I want to know at what strain along [0001] under uniaxial stress the Fermi velocity of Cd2TeSe (R-3m) comes to 4.57 ×10⁵ m/s, within 0.03 ×10⁵ m/s, and I determine this from revPBE+D3(BJ) calculations run in CP2K 2026.2. Only the following settings can be run: -1.2, 0, +1.2 and +2.4 %.

A first calculation at +2.4 % yields 4.99 ×10⁵ m/s.

The first run was at the end of the setting range, and its value was too high. With only one direction left, I moved to 0 %, which gave 4.57 ×10⁵ m/s.

This is close enough to the target of 4.57 ×10⁵ m/s, and the search ends after two runs.